A crystal with a maximum gap near the Fermi level of 0.321 eV, within 0.080 eV, was searched for among 8 selenium-doped crystals. To this end, the maximum gap near the Fermi level was computed with the unnamed plane-wave code, using r2SCAN+D3(BJ)-ATM, for one candidate at a time. Below, the change in volume per atom known from earlier calculations is tabulated for each of the candidates.

```
candidate   crystal structure                      defect  change in volume (%)
GeBiTe3                 P-31m  Se-doped, cell of 30 atoms                -0.850
Ga5As4P                    Cm  Se-doped, cell of 50 atoms                 1.102
ZnSnO3                    R-3  Se-doped, cell of 40 atoms                 2.122
ZnCu2SiS4              Pmn2_1  Se-doped, cell of 32 atoms                 1.035
NbAlO4                   C2/m  Se-doped, cell of 48 atoms                 3.015
SrTiO3                 I4/mcm  Se-doped, cell of 40 atoms                 5.120
La2O3                   P-3m1  Se-doped, cell of 45 atoms                 4.160
Ga4SnSb2Te              I-42m  Se-doped, cell of 32 atoms                -1.277
```

For selenium-doped crystals, earlier results indicate that the maximum gap near the Fermi level is mostly larger when the change in volume per atom is larger. This relation was applied in selecting the candidates.

The calculation for Se-doped NbAlO4, chosen as the first candidate, yielded 2.779 eV. As the value was too high, Se-doped GeBiTe3 was taken next because of its smaller change in volume per atom of -0.850 %. A value of 0.724 eV was obtained. A crystal with a smaller change in volume per atom was required, since the result was too high. For Se-doped Ga4SnSb2Te, with -1.277 %, the calculation yielded 0.370 eV. This crystal is therefore the one that was sought, and the search was ended.